For Ga2InB2P5 (I-4m2), we look for the biaxial strain in the (001) plane that gives a mean nearest-neighbour distance of 2.1666 Å (within 0.0010 Å). Calculations with PET-OMAD-S in UPET 0.3.1 will tell us. Runs are possible at -1, -0.5, 0, +0.5 and +1 %, and at no other setting.

We start at 0 %. The result is 2.1763 Å.

Physics tells us that stretching a crystal usually moves its atoms apart. The value is too high, so we step to −1 %. The result is 2.1667 Å. That meets the tolerance. No further runs are needed.